Search among crystals of space group Pmm2 for a specified formation energy

Question: which of 14 crystals of space group Pmm2 has a formation energy of −0.946 eV/atom, within 0.100 eV/atom? The formation energy is calculated for one candidate at a time with PBEsol in SIESTA. Known values of mean atomic mass for all candidates are given in the following table.

```
candidate     mean atomic mass (u)
Ti3VSi8                      34.94
Zn4PTe2Br                    78.45
SrZr2PbO6                    57.33
HfTa3Si4                    104.21
Ga4In4Sb5As3                 98.23
Mn2FePd4Pt                   98.31
NaScZr2O6                    34.64
Sc7GaN8                      31.03
TaCd2SbAs4                  103.40
CrFePdPt                    102.34
ZnHg2PbTe4                  148.02
TaCr2MoN4                    54.62
TaV3N4                       48.73
Sr2Ag2SiGe                   81.95
```

Within crystals of space group Pmm2, the mean atomic mass and the formation energy have tended to rise together: those with a higher mean atomic mass mostly have a higher formation energy. This informs the choice. Starting with HfTa3Si4 gives a formation energy of −0.375 eV/atom. Too high. Moving to a lower mean atomic mass, the next candidate is Zn4PTe2Br (78.45 u), which gives −0.300 eV/atom. Against expectation, Zn4PTe2Br lands further from the target. Mean atomic mass alone does not decide the outcome, and the search goes on. Next, TaCr2MoN4, picked for its lower mean atomic mass of 54.62 u because the last value was too high. It returns −0.986 eV/atom. Result within tolerance: TaCr2MoN4, with −0.986 eV/atom. Runs made: three runs.